One at a time, 12 crystals of space group R-3m are calculated with SevenNet-l3i5 in SevenNet 0.13.0 until one has a maximum zone-centre phonon frequency without LO shift of 601 cm⁻¹, within 20 cm⁻¹.

The mean nearest-neighbour distance of the candidates, taken from earlier calculations, is listed below.

| candidate | mean nearest-neighbour distance (Å) |
|---|---|
| Al2BiP | 2.68 |
| LiEuO2 | 1.96 |
| Al2AsP | 2.55 |
| TiSnC2 | 2.26 |
| Co6HgSn | 2.55 |
| CaLi2Mn3O8 | 1.93 |
| Mg2AlGa3O8 | 1.97 |
| LiDy4MnCd2 | 3.10 |
| Al2SbP | 2.62 |
| Zr5Al2C3 | 2.45 |
| AuHg2PtGe2 | 2.72 |
| Cs3K2AgSb2 | 3.40 |

The choice is guided by earlier results for crystals of space group R-3m: where the mean nearest-neighbour distance is larger, values of maximum zone-centre phonon frequency without LO shift are mostly lower.

For Al2AsP, the first candidate, the maximum zone-centre phonon frequency without LO shift is 293 cm⁻¹. The value is too low, so CaLi2Mn3O8 is tried next for its smaller mean nearest-neighbour distance of 1.93 Å. It gives 606 cm⁻¹. Being close enough to 601 cm⁻¹, this crystal ends the search.